Setting the mean nearest-neighbour distance of GaInAsP (P3m1) through the biaxial strain in the (0001) plane

This section finds the biaxial strain in the (0001) plane that gives GaInAsP (P3m1) a mean nearest-neighbour distance of 2.472 Å. The tolerance is 0.001 Å. r2SCAN calculations in VASP are used. Calculations can be done at -2.4, -1.6, -0.8 and 0 % only.

A first calculation at 0 % yields 2.479 Å. The value so far is too high. Since stretching a crystal usually moves its atoms apart, the next setting is -1.6 %. It gives 2.462 Å. A straight line through the last two runs reaches the target at about -0.66 %. The nearest available setting is -0.8 %. It gives 2.472 Å. The target is met within the tolerance, and the search is complete.

All runs described above are listed here in order.

| strain (%) | mean nearest-neighbour distance (Å) |
|---|---|
| 0 | 2.479 |
| -1.6 | 2.462 |
| -0.8 | 2.472 |